A target bulk modulus among crystals with the spinel structure

This exercise looks for a bulk modulus of 147 GPa, within 2 GPa, among 9 crystals with the spinel structure. Candidates are run one after the other with r2SCAN in the unnamed plane-wave code. Known values of the volume per atom from earlier calculations are given for all candidates in the table below.

| candidate | volume per atom (Å³) |
|---|---|
| Zn2SnO4 | 11.5 |
| ZnIn2O4 | 12.7 |
| In2CdO4 | 13.9 |
| ZnGa2O4 | 10.3 |
| Mg2SnO4 | 11.2 |
| Ga2CdO4 | 11.4 |
| MgIn2O4 | 12.8 |
| MgRh2O4 | 11.2 |
| ZnAl2O4 | 9.4 |

Within crystals with the spinel structure, earlier results show that the bulk modulus is mostly lower when the volume per atom is larger. Candidates are chosen with this in mind.

For Zn2SnO4, the first candidate, the calculation gives 174 GPa. Since the value is above the target, the next choice is ZnIn2O4, whose volume per atom is larger at 12.7 Å³. The result is 157 GPa. The last two results, joined by a straight line, point to a volume per atom near 13.4 Å³. Running In2CdO4, whose volume per atom of 13.9 Å³ is the nearest among those left, gives 148 GPa. This crystal is the one that was looked for, and the search ends.